Goal: find the biaxial strain in the (001) plane at which Ca2ZnN2 (I4/mmm) has a mean nearest-neighbour distance of 2.0623 Å, give or take 0.0009 Å. Method: PBE in GPAW. For this check, the available settings are -0.8, 0, +0.8 and +1.6 %, so the answer has to come from one of those.

First run at +1.6 %: 2.0566 Å. First run: an extreme setting, and the value is too low. There is nothing further out in that direction, so the search moves the other way. 0 % gives 2.0681 Å. Drawing a straight line through the last two results puts the target near +0.81 %. I ran the nearest setting, +0.8 %, and got 2.0622 Å. This one is inside the tolerance, and the search ends with three runs.